The aim is to find, among 10 crystals of space group R3m, one with a band gap of 0.92 eV, to within 0.04 eV. The band gap is calculated with HSE06 in VASP, one candidate at a time. All structures were relaxed with PBE+D3(BJ) before these calculations.

Listed below is the mean atomic mass of each candidate, known beforehand.

<table>
<tr><th>candidate</th><th>mean atomic mass (u)</th></tr>
<tr><td>Zn2AsI</td><td>83</td></tr>
<tr><td>Bi2Te2Se</td><td>150</td></tr>
<tr><td>Zn2PBr</td><td>60</td></tr>
<tr><td>BiAsTe2S</td><td>114</td></tr>
<tr><td>Hg2AsI</td><td>151</td></tr>
<tr><td>Cd2AsI</td><td>107</td></tr>
<tr><td>TaNbMo2O11</td><td>43</td></tr>
<tr><td>BiSb3Te6</td><td>134</td></tr>
<tr><td>SiPbP2</td><td>74</td></tr>
<tr><td>InSbTe2Se</td><td>114</td></tr>
</table>

The choice is guided by earlier results for crystals of space group R3m: where the mean atomic mass is higher, the band gap is mostly smaller.

Candidate one is TaNbMo2O11: 3.74 eV. Above target. Next is Hg2AsI, whose mean atomic mass is higher, at 151 u. It returns 0.00 eV. The last result is too low, so a crystal with a lower mean atomic mass comes next: BiAsTe2S, at 114 u. It gives 0.29 eV. Below target. Next is Zn2AsI, whose mean atomic mass is lower, at 83 u. It returns 1.18 eV. That is too high. The next candidate has a higher mean atomic mass: Cd2AsI (107 u), which gives 0.55 eV. Search closed without a match. On the results so far and the rule guiding the search, the wanted crystal should have a mean atomic mass between 83 u and 107 u, but none of the untried candidates falls within that range. The nearest result was that of Zn2AsI, at 1.18 eV.